## Adjusting pressure to reach a given volume per atom in RbIn6Ag4 (P-6m2)

At which pressure does RbIn6Ag4 (P-6m2) have a volume per atom of 21.9 Å³, within 0.1 Å³? This is determined with PBEsol calculations in GPAW 26.7.0. Permitted settings for the runs are 0, 2, 4 and 8 GPa. Intermediate values are not available.

Run 1 is at 0 GPa: 23.3 Å³.

Pressure lowers the volume per atom. As the value is too high, 4 GPa is the next setting to try. It gives 21.9 Å³. That meets the target within the tolerance. The search stops here after two runs.